Adjusting share of Se replaced by S to reach a set lattice parameter b for GeSe (Pnma)

Objective: a lattice parameter b of 3.83 Å ± 0.01 Å for GeSe (Pnma), reached by adjusting the share of Se replaced by S. Method: rVV10, run in the unnamed plane-wave code. Runs can only be made at the following settings: 0, 25, 50, 75 and 100 %.

Run 1 at 0 %: 3.95 Å. With 25 %, the next run gives 3.89 Å. This follows from the first run, which used the outermost setting and returned a value that was too high, so only one side of the range was left to search. A straight line through the last two runs reaches the target at about 50 %. The nearest available setting, 50 %, gives 3.83 Å. This agrees with the target within tolerance, which ends the search.